At which pressure does Ta2S5 (Cmmm) attain a lattice parameter c of 4.741 Å, within 0.002 Å? The question was addressed by a series of r2SCAN calculations in VASP. The runs are restricted to the settings 0, 1.5, 3 and 4.5 GPa.

The first run, at 4.5 GPa, gave 4.694 Å. It is known that pressure usually shortens the lattice parameters. Because the current value is too low, 3 GPa was chosen next, and it yielded 4.709 Å.

Joining the last two results by a straight line puts the target at roughly -0.2 GPa. At 0 GPa, the nearest available setting, the result was 4.740 Å. This lies within the tolerance, and the search was completed.

For reference, the runs described above are tabulated below in order of execution.

| pressure (GPa) | c (Å) |
|---|---|
| 4.5 | 4.694 |
| 3 | 4.709 |
| 0 | 4.740 |